Screening crystals of space group P1 by band gap

Among 11 crystals of space group P1, we want one whose band gap is 0.5 eV, within 0.1 eV. The band gap is calculated for each candidate in turn, with PBEsol in GPAW. We did not relax the structures in this step. That had already been done with PBE.

Each candidate's mean atomic mass is known beforehand and is listed here.

| candidate | mean atomic mass (u) |
|---|---|
| HfSiGe2N4O2 | 44 |
| ZrHfTi2S8 | 52 |
| Mg4SiGe2SnN8 | 31 |
| AlGa4Sb3AsP | 78 |
| Li3NbTe4O12 | 41 |
| TaNbSb2O10 | 48 |
| LiAuS2 | 67 |
| Li3TaTe4O12 | 45 |
| Li3VTe4O12 | 39 |
| Al5GaWO12 | 31 |
| Al3GaIn2P2N4 | 42 |

The choice is guided by earlier results for crystals of space group P1, where a higher mean atomic mass usually came with a smaller band gap. Starting with Li3TaTe4O12, we get a band gap of 3.0 eV. Too high. Next is AlGa4Sb3AsP, whose mean atomic mass is higher at 78 u, and it gives 0.2 eV. We fell short, so the next pick has a lower mean atomic mass. That is LiAuS2, with 67 u, giving 0.3 eV. Since the value is too low, we try ZrHfTi2S8, which has a lower mean atomic mass of 52 u. Result: 0.5 eV. The search is done, since this crystal is the match. Total: four runs.